The aim here is to find the biaxial strain in the (001) plane at which the mean nearest-neighbour distance of SiGe2Sn (I-42d) reaches 2.4535 Å, within 0.0020 Å. Calculations with PET-OMAD-S in UPET provide the answer. Runs are available at -3, -1.5, 0, +1.5 and +3 % and at no other settings.

A first calculation at 0 % yields 2.4644 Å. So far the result is too high. Physics offers a guide here: stretching a crystal usually moves its atoms apart. Following that hint, the next run uses -3 % and yields 2.4412 Å. A straight line through the last two runs reaches the target at about -1.4 %. The nearest available setting is -1.5 %, which gives 2.4528 Å. With that, the target of 2.4535 Å is met within the tolerance, and three runs turned out to be enough.